**Pressure as a means of setting the lattice parameter a of HfNb4N5 (I4/mmm)**

The aim here is to find the pressure for which HfNb4N5 (I4/mmm) has a lattice parameter a of 3.094 Å, within 0.002 Å, using PET-OMAD-S calculations in UPET 0.3.1. Runs are limited to 0, 3, 6 and 12 GPa, and no intermediate settings are available.

The initial calculation at 0 GPa yields 3.103 Å. Physically, pressure usually shortens the lattice parameters. As the value so far is too high, the next run was made with 6 GPa, which yields 3.084 Å.

The last two results define a straight line that meets the target at about 2.8 GPa. At 3 GPa, the nearest setting available, the value is 3.094 Å. The result is within the tolerance of the target value, so no further runs are needed.